For RbGa3 (I-4m2), the share of Rb replaced by Cs is varied until the volume per atom comes to 27.06 Å³ within 0.06 Å³. Runs use GPAW with PBE. Each run must use one of the following settings: 0, 33.3, 66.7 and 100 %.

Run 1 at 33.3 %: 26.67 Å³.
To find the direction from a result that is too low, a second run is made at 66.7 %, giving 27.06 Å³.
The result lies within the tolerance of the target, and the search stops after two runs.